We now seek, among 14 crystals that contain molybdenum, a crystal with a formation energy of -1.39 eV/atom, allowing 0.06 eV/atom. The formation energy is obtained with PBEsol in GPAW for one candidate after another.

The table below gives the mean atomic mass of each candidate, which is known beforehand.

```
candidate   structure  mean atomic mass (u)
TaMoCO           P3m1                  76.2
MoTeO6         P4/mmm                  39.9
ZrMoO5           I4mm                  38.2
ZrMoC            P31m                  66.4
MoTe2O9         P-3m1                  41.3
Nb3MoN4          Pmm2                  53.8
Al3CuIrMo3       P3m1                  78.1
RhMo7            Amm2                  96.8
Zr2HfTaMo2       Imm2                 122.3
Zr3MoC4          C2/m                  52.2
Nb2WMo2          C2/m                 112.3
AlCo4Mo         F-43m                  59.8
NiPtMo           Imm2                 116.6
NiRuMo           C2/m                  85.2
```

Earlier results for crystals that contain molybdenum show that those with a higher mean atomic mass mostly have a higher formation energy. This guides the choice of the next candidate.

First we calculate Nb2WMo2, which gives -0.08 eV/atom. Too high. Following the rule of thumb, we choose ZrMoC, whose mean atomic mass of 66.4 u is lower, and find -0.47 eV/atom. The result lies above the target. We therefore turn to a crystal with a lower mean atomic mass, namely ZrMoO5 (38.2 u), and obtain -2.45 eV/atom. A straight line through the last two results puts the target at a mean atomic mass of about 53.3 u. Of the remaining candidates, Nb3MoN4 comes nearest, at 53.8 u, and it gives -1.11 eV/atom. Joining the last two results by a straight line, we expect the target at a mean atomic mass of about 50.5 u. Among those left, Zr3MoC4 (52.2 u) is nearest and gives -0.72 eV/atom. Contrary to the rule of thumb, Zr3MoC4 lies further from the target. Evidently the mean atomic mass is not the whole story, and we continue. To bring the value down, we move to a lower mean atomic mass and take MoTeO6, at 39.9 u. The calculation gives -1.35 eV/atom. Since the result is within the tolerance, the search has found its crystal.